### Finding a crystal with the right minimum direct gap among crystals that contain hafnium

We want to find, among 12 crystals that contain hafnium, a crystal with a minimum direct gap of 1.76 eV, allowing 0.10 eV either way. The minimum direct gap is calculated for one candidate after another with PBE0@PBE in GPAW. The structures used here were relaxed beforehand with PBE+D3(BJ), another method.

Each candidate's mean atomic mass is known in advance and appears in the table.

```
candidate,mean atomic mass (u)
HfSeS (Pm),97
HfNCl (Pmmn),76
HfSnCl8 (P2),58
ZrHfSe4 (P-3m1),98
Hf5Se2S8 (P-3m1),87
Hf2Se3S (Cm),104
HfSeS (P3m1),97
Hf4Se7S (Cm),108
Zr2HfSe6 (R-3),93
HfCl4 (P2/c),64
ZrHfS4 (P-3m1),66
ZrHfS6 (Pm),58
```

Among crystals that contain hafnium, earlier results show that the minimum direct gap is mostly smaller when the mean atomic mass is higher. This guides our choice of candidate.

Our first calculation is for ZrHfS6, with a result of 2.78 eV.

Too high. The next candidate should have a higher mean atomic mass, so we take HfNCl, at 76 u, and get 4.01 eV.

This is a reminder that a rule of thumb can fail: HfNCl took us further from the target. The mean atomic mass is not the only factor, so we keep searching. To bring the value down toward the target, we try Hf2Se3S, with a higher mean atomic mass of 104 u. The result is 1.82 eV.

This lies within the tolerance, so the search ends with this crystal.